## Reaching a target volume per atom for BN (wurtzite) by adjusting the biaxial strain in the (10-10) plane

Here is our question. At which biaxial strain in the (10-10) plane does the volume per atom of BN (wurtzite) reach 6.197 Å³, within 0.010 Å³? We answer it with revPBE calculations in SIESTA. Only the following settings can be chosen for a run: -0.8, 0, +0.8 and +1.6 %.

We begin at +0.8 %. The first run gives 6.103 Å³.

The current value is too low. Here the physics helps, since stretching a crystal usually gives it more volume. The next setting is therefore +1.6 %. It gives 6.191 Å³. This result is within the tolerance. No more runs are needed.